We want to find the pressure at which the minimum direct gap of Mg2SeS (P3m1) reaches 3.07 eV, within 0.02 eV. To answer this, we run PBE calculations in VASP. We are restricted here to a fixed set of settings, namely 0, 1, 2 and 4 GPa.

At 0 GPa, the first calculation yields 2.76 eV. Since the first run sat at an extreme setting and gave too low a value, only one direction is left to search. The next run used 1 GPa. It gave 2.84 eV.

A straight line through the last two runs reaches the target at about 3.9 GPa. The nearest setting available is 4 GPa, which gives 3.07 eV. The result is within the tolerance of the target value, so no further runs are needed. In total the search took three runs.

The table below lists all the runs described above, in the order in which they were carried out.

\begin{tabular}{lr}
\hline
pressure (GPa) & minimum direct gap (eV) \\
\hline
0 & 2.76 \\
1 & 2.84 \\
4 & 3.07 \\
\hline
\end{tabular}